Finding the pressure that gives CoNiB (Fmmm) a target lattice parameter c

We determine the pressure at which the lattice parameter c of CoNiB (Fmmm) reaches 6.959 Å within 0.006 Å, using PBEsol calculations in VASP. Runs are available at 0, 4, 8 and 16 GPa and at no intermediate values.

Starting from 0 GPa, the result is 6.987 Å. Because pressure usually shortens the lattice parameters, a result that is too high points to 8 GPa as the next setting. This run gives 6.928 Å. A straight line through the last two runs reaches the target near 3.8 GPa. The nearest available setting, 4 GPa, gives 6.957 Å. This value is within the tolerance, and the search stops here after three runs.